The question for HfWO5 (Pm) is at which biaxial strain in the (100) plane its band gap reaches 0.700 eV, within 0.030 eV. I am answering it with PBE calculations in VASP 6.6.1. Runs are possible only at -1.5, -0.75, 0, +0.75 and +1.5 %, so the answer has to come from these settings.

At +0.75 % I get 0.408 eV. The result lies below the target. To find out which way to go, I added a run at -0.75 %, with a result of 0.688 eV. That is close enough to the target of 0.700 eV, and the search ends here.